Candidates among crystals of three elements for a specified effective hole mass

This brief looks among 12 crystals of three elements for one with an effective hole mass of 0.180 mₑ, with a tolerance of 0.040 mₑ. Runs use LDA in Quantum ESPRESSO 7.5, one candidate at a time. Known band gaps from earlier calculations, one per candidate:

| candidate | band gap (eV) |
|---|---|
| Zn4SeS3 (P3m1) | 1.6 |
| Mo2TeSe3 (P3m1) | 0.5 |
| CaZn2P2 (P-3m1) | 0.6 |
| KLaS2 (R-3m) | 2.4 |
| Be2TeSe (I-42d) | 2.0 |
| Ba2RuH6 (Fm-3m) | 1.7 |
| Ga5AsP4 (R3m) | 1.2 |
| ZrPtGe (half-Heusler) | 1.3 |
| Li7TaO6 (R3) | 4.5 |
| NaScO2 (R-3m) | 4.0 |
| Al3AsP2 (I-4m2) | 1.3 |
| Zn5TeSe4 (R3m) | 0.4 |

Within crystals of three elements, earlier results link a larger band gap to a larger effective hole mass in most cases. I let this steer the search. Starting with Al3AsP2, I obtain 0.304 mₑ. Above the target, so the next candidate should have a smaller band gap. Ga5AsP4, at 1.2 eV, gives 0.194 mₑ. The result is close enough to 0.180 mₑ. I take this crystal as the answer.